The mean nearest-neighbour distance of ZrTi4N5 (Immm) is to be brought to 2.102 Å, within 0.001 Å, by choice of the pressure. Runs at several settings are calculated with PBEsol in Quantum ESPRESSO. Runs can be performed at the following settings only: 0, 1.5, 3 and 6 GPa.

The first run is made at 0 GPa, and 2.109 Å is obtained. It is known that pressure usually brings the atoms closer together. With the current value too high, the search was therefore moved to 1.5 GPa, which gave 2.105 Å. The last two runs are joined by a straight line, which meets the target at about 2.6 GPa. The nearest setting, 3 GPa, gives 2.102 Å. The target of 2.102 Å is reached within the tolerance. No further settings were tried.